## Screening crystals that contain nickel by volume per atom

For 9 crystals that contain nickel, a volume per atom of 12.871 Å³ is sought, within 0.200 Å³. One candidate at a time is calculated, using WC in SIESTA.

The candidates are listed below, with their known mean atomic mass.

```
candidate     structure  mean atomic mass (u)
CoNiSi4            Pmmn                    38
Ni3PdSi2Sn2          Pm                    72
NiPdSiGe             Pm                    66
NiAg2Sn           F-43m                    98
Ni3Ge        Cu3Au type                    62
NiCu2Ru          P4/mmm                    72
NiO           rock salt                    37
TiNiSi             Pnma                    45
NiAgO2             R-3m                    50
```

Earlier results for crystals that contain nickel show that those with a higher mean atomic mass mostly have a larger volume per atom. This is used to guide the choice.

The search begins with Ni3PdSi2Sn2. It gives 15.299 Å³.

This is too high. So a crystal with a lower mean atomic mass is taken next: TiNiSi, with 45 u. It gives 12.887 Å³.

TiNiSi gives 12.887 Å³. This meets the target of 12.871 Å³. The search took two runs.